### Finding the pressure at which K4ZnAs2 (R-3m) reaches a target volume per atom

For K4ZnAs2 (R-3m), the aim is to find the pressure at which the volume per atom comes to 35.051 Å³, within 0.100 Å³, using r2SCAN calculations in GPAW. Within this work, runs are possible at 0, 0.5, 1 and 1.5 GPa and at no other settings.

The first run, at 1 GPa, gives 34.225 Å³. It is known that pressure lowers the volume per atom. With the present value too low, the next run therefore uses 0.5 GPa, which yields 35.071 Å³. The tolerance is satisfied at this point, which concludes the search. An interpolation between the runs puts exactly 35.051 Å³ at about 0.512 GPa.